This search identifies, among 11 crystals of two elements, a crystal whose shear modulus equals 29.8 GPa within 3.0 GPa, calculating one candidate at a time (r2SCAN, GPAW). From earlier calculations, the candidates have the following mean nearest-neighbour distances:

```
candidate	mean nearest-neighbour distance (Å)
BaPt2 (cubic Laves)	3.002
GaAs (wurtzite)	2.456
HfZn2 (cubic Laves)	2.726
HfCd2 (cubic Laves)	2.956
MnPt3 (Cu3Au type)	2.772
CsF (rock salt)	3.015
GeC (wurtzite)	1.977
SiSn (P3m1)	2.519
CdTe (rock salt)	3.035
NbCu (P4/mmm)	2.752
Al2Pt (antifluorite)	2.561
```

Earlier results for crystals of two elements show that a larger mean nearest-neighbour distance mostly goes with a lower shear modulus, which guides the choice.

We start with CsF, whose shear modulus comes out as 10.5 GPa.

Too low. A smaller mean nearest-neighbour distance is needed, so MnPt3 (mean nearest-neighbour distance 2.772 Å) is calculated, giving 90.1 GPa.

Joining the last two results by a straight line gives a mean nearest-neighbour distance of about 2.956 Å for the target. HfCd2, with 2.956 Å, is nearest and gives 51.7 GPa.

The result exceeds the target. Next is BaPt2, with a larger mean nearest-neighbour distance of 3.002 Å, which yields 40.5 GPa.

No untried candidate has a mean nearest-neighbour distance between 3.002 Å and 3.015 Å, the interval implied by the results so far and by the rule guiding the search. The search therefore ends without a match. The closest result is 40.5 GPa, for BaPt2.